The target is a minimum direct gap of 2.2 eV, within 0.2 eV. The candidates are 14 crystals that contain oxygen. Each is calculated in turn with HSE06@PBE in GPAW. All structures had been relaxed with PBEsol before this step.

The mean atomic mass is known for all candidates. The table gives it.

```
candidate   structure  mean atomic mass (u)
Sr2ZrSnO6        P4mm                    48
ZrSi3O8         P-4m2                    25
WMoO6          P42_12                    47
BaHf2PbO6      P4/mmm                    80
Zr2N2O         I4/mmm                    45
BaGa2Si2O8        P-3                    35
ZrSiO4           Ima2                    31
ZrGeO4         I4_1/a                    38
Na3IO           Pm-3m                    42
HfSiGeO6           P2                    42
Mg3HfSn2O9     P4/mmm                    42
Mg3CdO4          Amm2                    31
Ca2ZrSnO6        I4/m                    39
Ag2SiO3          Cmcm                    49
```

Among crystals that contain oxygen, a higher mean atomic mass mostly goes with a smaller minimum direct gap. Earlier results show this. We use it to pick the next candidate. The search begins with ZrSiO4. It gives 6.2 eV. This is too high. So a crystal with a higher mean atomic mass comes next. That is Ag2SiO3, with a mean atomic mass of 49 u. It gives 2.3 eV. This crystal meets the target of 2.2 eV. The search stops here.